Here 13 crystals that contain cadmium are searched for a minimum direct gap of 2.870 eV, within 0.060 eV. HSEsol runs in VASP 6.6.1 take them one after another. The crystal structures were relaxed beforehand with PBEsol.

The mean atomic mass is already known for every candidate:

| candidate | mean atomic mass (u) |
|---|---|
| Cd3Te2Se (P3m1) | 111.9 |
| Ga2CdTe4 (I-4) | 108.9 |
| Cd2TeSe (R3m) | 107.8 |
| Cd2TeS (P3m1) | 96.1 |
| ZnCdO2 (P-4m2) | 52.4 |
| CdSnO2 (P4mm) | 65.8 |
| Cd2SeS (P-4m2) | 84.0 |
| CaCdAsCl (P-6m2) | 65.7 |
| Zn3CdO4 (P3m1) | 46.6 |
| Tl2CdTe4 (I-4) | 147.4 |
| Ti2CdSnO6 (R3) | 42.3 |
| CdHgSeS (R3m) | 106.0 |
| CdHgTeSe (R3m) | 129.9 |

The choice rests on earlier results for crystals that contain cadmium. There, the minimum direct gap is mostly smaller where the mean atomic mass is higher.

To begin, CdSnO2 was calculated. It gives 1.596 eV.

Below target, so Ti2CdSnO6 is chosen for its lower mean atomic mass of 42.3 u. It yields 2.839 eV.

That matches 2.870 eV within the tolerance, so this is the crystal.